I have 9 crystals that contain yttrium to choose from and want one with a formation energy of -3.2409 eV/atom, within 0.1000 eV/atom. The formation energy is calculated with PBE in the unnamed plane-wave code, candidate by candidate. The following table lists the mean nearest-neighbour distance for every candidate, as known from earlier calculations.

\begin{tabular}{lr}
\hline
candidate & mean nearest-neighbour distance (Å) \\
\hline
Y2Si2O7 (P2\_1/c) & 1.7546 \\
LuYAl2O6 (P4/mmm) & 2.0023 \\
Y5Si3B (P6\_3/mcm) & 2.8245 \\
YTaO4 (P2/c) & 1.9873 \\
LiY6In (P-6m2) & 3.3901 \\
YNbSe2O2 (P-4m2) & 2.3777 \\
YSc2Al3N6 (Cm) & 2.0269 \\
YAl3N4 (Cmmm) & 2.0943 \\
Y2Sc6CN (Fm-3m) & 2.5139 \\
\hline
\end{tabular}

I choose the next candidate using a trend from earlier results: in crystals that contain yttrium, a larger mean nearest-neighbour distance mostly comes with a higher formation energy.

My first calculation is for Y2Sc6CN, and it gives -0.3152 eV/atom.

Since the value is too high, I choose a crystal with a smaller mean nearest-neighbour distance, namely YTaO4 at 1.9873 Å. Its result is -3.2615 eV/atom.

The search ends with YTaO4, whose value of -3.2615 eV/atom meets the target of -3.2409 eV/atom.